The aim here is to find the share of Mo replaced by Ti that gives Mo (bcc) a density of 5.880 g/cm³, within 0.300 g/cm³. I ran the calculations with EAM in LAMMPS. Runs can be done at 0, 25, 50, 75 and 100 % and at no other setting.

I started at 100 %, which gave 4.456 g/cm³. The first run, made at the limit of the available settings, produced a value that was too low. All remaining candidates therefore lay on one side of it, and of these I took 50 %, which gave 7.292 g/cm³.

A straight line through the last two runs reaches the target at about 75 %. The nearest setting available is 75 %, and it gave 5.789 g/cm³. Since this lies within the tolerance, no further runs were needed. The search took three runs in total.